This search asks which biaxial strain in the (10-10) plane gives SiO2 (P6_222) a band gap of 5.553 eV, to within 0.009 eV. Each step is a PBE+D3 calculation in CP2K. The structures come from an earlier relaxation with PBE. Each candidate setting must come from this list: -0.8, 0, +0.8 and +1.6 %.

We start at +0.8 % and obtain 5.460 eV. The value falls short, but a single point gives no direction. A second run at −0.8 % yields 5.556 eV. This one is within the tolerance, and the search finishes.